Which of 12 elemental crystals has a maximum zone-centre phonon frequency without LO shift of 429.2 cm⁻¹, within 40.0 cm⁻¹? We calculate the maximum zone-centre phonon frequency without LO shift with optB86b-vdW in VASP, one candidate at a time. The table below lists the mean nearest-neighbour distance of every candidate, taken from earlier calculations.

```
candidate  structure  mean nearest-neighbour distance (Å)
Pt               hcp                                2.748
Ge           diamond                                2.496
Sn          I4_1/amd                                3.046
Ru               hcp                                2.640
Ag               hcp                                2.892
Pd               hcp                                2.739
Si           diamond                                2.362
Be               hcp                                2.215
C               R-3m                                1.424
Sn           diamond                                2.856
S             P3_221                                2.092
C            diamond                                1.546
```

Among elemental crystals, a larger mean nearest-neighbour distance mostly goes with a lower maximum zone-centre phonon frequency without LO shift, as earlier results show. The search uses this to choose its candidates.

A first calculation for Pt yields 178.6 cm⁻¹. Too low, so we pick a crystal with a smaller mean nearest-neighbour distance, namely Ge at 2.496 Å. It yields 275.0 cm⁻¹. A linear estimate from the last two results points to a mean nearest-neighbour distance near 2.093 Å. The closest remaining candidate is S (2.092 Å), which yields 448.5 cm⁻¹. This crystal is therefore the one the search looks for.